## Exercise: screening crystals that contain aluminium for a target band gap

Exercise: search 11 crystals that contain aluminium for a band gap of 1.009 eV. The tolerance is 0.100 eV. We calculate one candidate at a time with PBEsol in VASP. We already know the formation energy for every candidate from earlier calculations. They are collected in the following table.

```
candidate          formation energy (eV/atom)
Al4CoRh (P4/mmm)                        -0.55
AlGa3InSb5 (Pm)                         -0.09
AlGa5P5N (Cm)                           -0.40
AlGa2N3 (R3)                            -0.92
AlW2N3 (Immm)                           -0.60
AlGa2BAs4 (Cm)                          -0.16
AlGaCu2O4 (Pc)                          -1.59
MgAlGaO4 (R3m)                          -2.48
AlAgPt3O8 (R3m)                         -0.86
Al2Ga3Sb2P3 (R3m)                       -0.24
AlGa (Cm)                                0.02
```

Earlier results for crystals that contain aluminium show a trend. Those with a higher formation energy mostly have a smaller band gap. We use this to guide the choice.

1. We start with Al2Ga3Sb2P3. The calculation gives 0.000 eV.
2. This is too low. So we choose a crystal with a lower formation energy: AlGa2N3, with -0.92 eV/atom. It gives 2.569 eV.
3. From the last two points, a straight line predicts a formation energy of roughly -0.51 eV/atom. The nearest remaining crystal is Al4CoRh, with -0.55 eV/atom. It yields 0.000 eV.
4. The linear estimate gives a formation energy of -0.70 eV/atom. The best match left is AlW2N3, at -0.60 eV/atom. The calculation gives 0.000 eV.
5. That value is too low. A lower formation energy should help, so we try AlAgPt3O8 (-0.86 eV/atom). The result is 1.044 eV.

This is within the tolerance. So this crystal is the one we were looking for.